A wanted net spin moment per atom among films with (010) faces

Here 13 films with (010) faces are searched for a net spin moment per atom of 1.222 μB, within 0.070 μB. PBEsol runs in VASP take them one after another.

Known from earlier calculations, the density of states near the Fermi level values of the candidates are as follows.

```
candidate	crystal structure	film	DOS within 0.2 eV of the Fermi level (states/eV per atom)
Mn2CoNiP2(010)	P2_1/m	6.8 Å	0.732
InCoAuBi(010)	Pmn2_1	21.3 Å	0.695
Zr2VN3(010)	Immm	8.9 Å	0.545
MnCoSi(010)	Pnma	3.6 Å	0.834
FeCo(010)	Cmmm	10.0 Å	0.947
AlFeCo2(010)	–	8 Å, Al at the surface	0.954
Fe3NiSi2(010)	Amm2	7.8 Å	0.732
Al3CoNi(010)	Imm2	3.6 Å	0.740
Ti3CrN4(010)	C2/m	7.4 Å	0.484
FeCoNi(010)	–	9 Å, Fe at the surface	1.188
CoCu5Pt(010)	Cm	6.5 Å	0.752
AlFeCo(010)	–	8 Å, Al at the surface	0.803
Fe2Co2NiPt(010)	Amm2	3.6 Å	1.388
```

Among films with (010) faces, those with a higher density of states near the Fermi level mostly have a larger net spin moment per atom, according to earlier results. The choice follows that.

1. To begin, Ti3CrN4(010) was calculated. It gives 0.188 μB.
2. The last result is below the target, so the search moves to a higher density of states near the Fermi level. MnCoSi(010), with 0.834 states/eV per atom, gives 1.470 μB.
3. Linear estimate from the last two results: a density of states near the Fermi level near 0.766 states/eV per atom. Of the remaining candidates, CoCu5Pt(010), at 0.752 states/eV per atom, comes nearest. Result: 0.244 μB.
4. A straight line through the last two results puts the target at a density of states near the Fermi level of about 0.817 states/eV per atom. Closest among those left is AlFeCo(010) (0.803 states/eV per atom), which gives 1.163 μB.

AlFeCo(010) meets the target with 1.163 μB, after four runs.